The aim here is to find the biaxial strain in the (0001) plane at which Cr2PdRuP4 (P-3m1) has a strain normal to the plane of 2.863 % to within 0.200 %. We address this with MACE-MPA-0 in MACE. Runs are available at -2.4, -1.2, +1.2 and +2.4 % and at no other settings.

Our first calculation was done at +1.2 %. It yields -1.119 %.

The value so far is too low. Since a crystal that is stretched in a plane usually gets thinner across it, the next run moved to -2.4 %, which gave 2.807 %. That result lies within the tolerance, and no further runs were needed. The search took two runs in total.